At which pressure does the shortest interatomic distance of Ba (bcc) reach 3.65 Å, within 0.06 Å? We answer this with calculations using r2SCAN in the unnamed code. Runs are available at 0, 0.9, 2.1, 4.5, 9, 15, 22.5 and 30 GPa and at no other settings.

Starting at 0 GPa, the calculation returns 4.39 Å. It helps to recall that pressure usually brings the atoms closer together. With the value too high, this points us toward 4.5 GPa, which gives 3.91 Å. A linear estimate from the last two runs points to about 6.94 GPa. The nearest setting available is 9 GPa, and there the result is 3.65 Å. This lies within the tolerance, so we are done.